Which of 15 crystals of two elements has an electronic permittivity of 8.603, within 0.300? To find out, we calculate the electronic permittivity of one candidate after another with LDA in Quantum ESPRESSO. The crystal structures used here had been relaxed beforehand with PBE.

The table below gives the band gap of the candidates, as obtained in earlier calculations.

| candidate | band gap (eV) |
|---|---|
| BN (wurtzite) | 4.979 |
| BAs (zinc blende) | 1.144 |
| Si3N4 (I-43d) | 3.900 |
| AlN (zinc blende) | 3.247 |
| Ge3N4 (I-43d) | 1.593 |
| Al2O3 (R-3c) | 5.793 |
| La2O3 (P-3m1) | 3.755 |
| AlAs (zinc blende) | 1.413 |
| BP (wurtzite) | 0.946 |
| B6Sb (R-3m) | 1.998 |
| GaP (zinc blende) | 1.355 |
| HfO2 (I4_1/amd) | 4.385 |
| Zr3N4 (I-43d) | 1.431 |
| HfO2 (P4_2/nmc) | 4.578 |
| Li2O (antifluorite) | 4.809 |

Among crystals of two elements, a larger band gap has mostly gone together with a lower electronic permittivity in earlier results. The search uses this as a guide. For Al2O3, the first crystal calculated, the result is 3.304. That is below the target, so we choose B6Sb, whose band gap of 1.998 eV is smaller. It gives 8.434. This crystal therefore meets the requirement, which completes the search.